## Tuning of Na2Li2SeO (R3m) toward a target band gap by means of the pressure

Calculations with PBEsol, performed in Quantum ESPRESSO 7.5, are used to find the pressure that brings the band gap of Na2Li2SeO (R3m) to 1.84 eV within 0.03 eV. Runs are possible at 0, 3, 6 and 12 GPa only, and no other settings were considered.

The initial run is performed at 3 GPa and gives 1.77 eV. The result falls short of the target. The direction of change cannot be inferred from one run alone, so a second run is made at 12 GPa. It gives 2.23 eV.

With the target between the values obtained at 3 GPa and 12 GPa, the next run is placed at 6 GPa and gives 1.90 eV. Between the neighbouring settings 3 GPa and 6 GPa, the calculated values enclose the target of 1.84 eV, yet neither is close enough to it. Of the two, 6 GPa is closer, giving 1.90 eV. The target is estimated by linear interpolation to be reached near 4.6 GPa.